Which of 10 crystals that contain gallium has a formation energy of −1.2771 eV/atom, within 0.1000 eV/atom? The formation energy is calculated with PBEsol in VASP, one candidate at a time.

Values of mean nearest-neighbour distance from prior calculations are available for all candidates:

```
candidate    structure  mean nearest-neighbour distance (Å)
Ga2InSbP2         P3m1                                 2.47
AlGa5N6             R3                                 1.92
Sc4Ga3N7            Cm                                 2.12
GaIn4As5          Imm2                                 2.56
LaYGa2O6        P4/mmm                                 2.06
Ga2PBr          P4/mmm                                 2.94
YGa2N3            C2/c                                 2.08
Al2Ga4Sb3N3         Cm                                 2.12
GaAuHg2Te4         I-4                                 2.70
NaGaSi2O6         C2/c                                 1.73
```

Earlier results for crystals that contain gallium show that those with a larger mean nearest-neighbour distance mostly have a higher formation energy. This guides the choice of candidates.

First, NaGaSi2O6 is calculated, giving −2.5517 eV/atom. The value lies below the target. The next candidate has a larger mean nearest-neighbour distance: Sc4Ga3N7, at 2.12 Å, which gives −1.2208 eV/atom. The crystal therefore meets the requirement, and the search stops after two runs.